Which of 13 crystals of space group R3m has a minimum direct gap of 4.96 eV, give or take 0.09 eV? To answer this, we calculate the minimum direct gap of one candidate after another, using r2SCAN in GPAW 26.7.0. Before these calculations, all structures were relaxed with a different method, PBEsol.

To guide the choice, the table below lists the mean atomic mass of each candidate, which is already known.

<table>
<tr><th>candidate</th><th>mean atomic mass (u)</th></tr>
<tr><td>ZnAlPS</td><td>38.8</td></tr>
<tr><td>GaBP2</td><td>35.6</td></tr>
<tr><td>ZnSiN2</td><td>30.4</td></tr>
<tr><td>ZnGaPS</td><td>49.5</td></tr>
<tr><td>Ga2AsP</td><td>61.3</td></tr>
<tr><td>AlBPN</td><td>20.7</td></tr>
<tr><td>Al2SbP</td><td>51.7</td></tr>
<tr><td>Al2O3</td><td>20.4</td></tr>
<tr><td>Hf2GeN4</td><td>69.4</td></tr>
<tr><td>GeSiC2</td><td>31.2</td></tr>
<tr><td>ZnInPS</td><td>60.8</td></tr>
<tr><td>Cs2GeI3Cl3</td><td>91.7</td></tr>
<tr><td>Al2AsP</td><td>40.0</td></tr>
</table>

For crystals of space group R3m, earlier results suggest that a higher mean atomic mass mostly goes with a smaller minimum direct gap. This trend helps us decide which candidate to try next. As a first candidate we take ZnInPS, which gives 1.24 eV. The result lies below the target. Following the rule of thumb, we pick a crystal whose mean atomic mass is lower, namely Al2O3 (20.4 u), and obtain 5.02 eV. This matches the target of 4.96 eV, so the search stops after two runs.